Which of 10 crystals that contain germanium has a minimum direct gap of 1.609 eV, within 0.200 eV? The minimum direct gap is calculated for one candidate at a time with HSE06 in VASP. The calculations start from structures relaxed with another method, r2SCAN. For each candidate, the mean atomic mass is known in advance, as listed below.

| candidate | structure | mean atomic mass (u) |
|---|---|---|
| In4GeO8 | C2/m | 51 |
| SiGeSn2O8 | Pmmm | 39 |
| TiGeO3 | Amm2 | 34 |
| Ge2PN3 | P2_1 | 36 |
| Sc2GeSnO7 | Cm | 36 |
| Si3GeO8 | Cmmm | 24 |
| Li2GeTe3 | Imm2 | 78 |
| Rb3AuGe4 | Pmmn | 93 |
| Si5Ge7 | C2 | 54 |
| SiGe2Sn | Cm | 73 |

Among crystals that contain germanium, a higher mean atomic mass has in earlier results mostly gone together with a smaller minimum direct gap. The search draws on this tendency.

We begin with Si3GeO8, which gives 6.130 eV.

Too high a result points to a crystal with a higher mean atomic mass. The choice is Li2GeTe3, with 78 u. It yields 0.731 eV.

The straight line through the previous two results points to a mean atomic mass of about 69 u. The nearest candidate left is SiGe2Sn, whose mean atomic mass is 73 u. The result is 0.225 eV.

The result for SiGe2Sn moved away from the target, against the rule of thumb. The mean atomic mass is evidently not all that counts. The search continues. Since the value is too low, the next candidate should have a lower mean atomic mass. For Si5Ge7 (54 u), the result is 1.498 eV.

The result falls within the tolerance around the target. This crystal is therefore the one looked for, found after four runs.